### A search among crystals that contain lutetium for a given volume per atom

This search goes through 12 crystals that contain lutetium to find one with a volume per atom of 24.56 Å³ within 0.30 Å³. The calculations use PBE in the unnamed plane-wave code, one crystal at a time.

To guide the choice, the table below gives the known mean atomic mass of every candidate.

```
candidate          mean atomic mass (u)
LuAgSO (I-4m2)                     82.7
LaLuO3 (R-3c)                      72.4
Lu2Fe3Si5 (Ibam)                   65.8
LuTaO4 (Pnc2)                      70.0
LuGa3O6 (Cm)                       48.0
LuScTaNbO8 (P2)                    51.8
Lu4NbAlO10 (Cc)                    61.2
LuAg2 (I4/mmm)                    130.2
Lu3ZrS4 (Pm-3m)                    93.0
LuYAl2O6 (P-3m1)                   41.4
LuHg (CsCl type)                  187.8
LuNi2Ge2 (I4/mmm)                  87.5
```

The choice of candidates is guided by earlier results for crystals that contain lutetium, in which a higher mean atomic mass mostly came with a larger volume per atom.

The first candidate is Lu3ZrS4, and its volume per atom comes out as 19.11 Å³.

This is too low, so a crystal with a higher mean atomic mass is next: LuAg2, whose mean atomic mass is 130.2 u. It gives 20.70 Å³.

That is below the target, so we choose LuHg, whose mean atomic mass of 187.8 u is higher. It gives 24.40 Å³.

It matches the target of 24.56 Å³ within the tolerance, and the search stops after three runs.